### Setting the band gap of HC5SIO (P2_1/c) by variation of pressure

This entry records a search for the pressure at which HC5SIO (P2_1/c) has a band gap of 0.41 eV, to within 0.02 eV. All runs use optB88-vdW in SIESTA. Structural relaxation was carried out separately, with r2SCAN+D3(BJ), before the present calculations. It should be recorded that runs were possible at 0, 1.5, 3, 4.5 and 6 GPa and at no other settings.

Starting at 0 GPa, the calculation yielded 1.00 eV. Because the first run was made at the extreme setting and its result was too high, the search can proceed in one direction only. The run at 3 GPa followed and gave 0.56 eV. The last two results, joined by a straight line, indicate roughly 4.0 GPa. At 4.5 GPa, the closest setting, the result was 0.46 eV. The direction was correct but the step too small. Continuing to 6 GPa gave 0.41 eV. The target is thus met within the tolerance, and the search concludes.